Problem: which of 14 films with (110) faces has an ionisation energy of 7.790 eV, within 0.200 eV? The ionisation energy is calculated for one candidate at a time with PBEsol in GPAW. Here are the candidates together with their band gap, taken from earlier calculations.

\begin{tabular}{lrrr}
\hline
candidate & crystal structure & film & band gap (eV) \\
\hline
CuCl(110) & zinc blende & 3.8 Å & 1.449 \\
ZnGeP2(110) & I-42d & 5.8 Å & 0.153 \\
HfTiO4(110) & I4\_1md & 4.7 Å & 3.841 \\
MgSiAs2(110) & I-42d & 12.6 Å & 0.940 \\
SrCaPBr(110) & P4/mmm & 12.3 Å & 0.452 \\
MgZnHF3(110) & Cmcm & 4.5 Å & 5.923 \\
Rb2NiF6(110) & Fm-3m & 11.9 Å & 1.480 \\
ZnTe(110) & zinc blende & 19.3 Å & 1.530 \\
LiGaSe2(110) & I-42d & 6.2 Å & 2.343 \\
GaCuTe2(110) & I-42d & 4.2 Å & 1.226 \\
NaAgO(110) & I4/mmm & 19.9 Å & 1.395 \\
KNaLi2Te2(110) & Pmma & 7.0 Å & 1.789 \\
Hg5Te2S3(110) & – & 10 Å, Te at the surface & 0.179 \\
MgCdTe2(110) & I-42d & 11.4 Å & 1.875 \\
\hline
\end{tabular}

Among films with (110) faces, earlier results show that the ionisation energy is mostly higher where the band gap is larger. This rule guides the search.

We begin with NaAgO(110) and obtain 3.963 eV. Too low, then. Next is MgZnHF3(110), whose band gap of 5.923 eV is larger, and it yields 8.033 eV. To bring the result down, the search picks a crystal with a smaller band gap: HfTiO4(110) (3.841 eV). It gives 7.831 eV. This is the crystal we were looking for, so the search ends.